Lattice parameter c of MoB2 (P6/mmm) as a function of pressure

We want the pressure at which MoB2 (P6/mmm) has a lattice parameter c of 3.2374 Å, to within 0.0040 Å. The runs below use LDA in CP2K. Keep in mind that the calculations are available at 0, 5, 10, 15 and 20 GPa and at no other settings.

At 0 GPa, the result is 3.2677 Å. At this point the result is too high. It is known that pressure usually shortens the lattice parameters. Following that, the next run uses 10 GPa, and the value there is 3.2293 Å. The target lies between the results at 0 GPa and 10 GPa, so the next run is at 5 GPa, between the two. It gives 3.2478 Å. No setting meets the tolerance. The target of 3.2374 Å lies between the results for 5 GPa and 10 GPa, which are neighbours among the available settings, but neither is close enough. The closest is 10 GPa, at 3.2293 Å. A straight line between the two results reaches the target at about 7.8 GPa.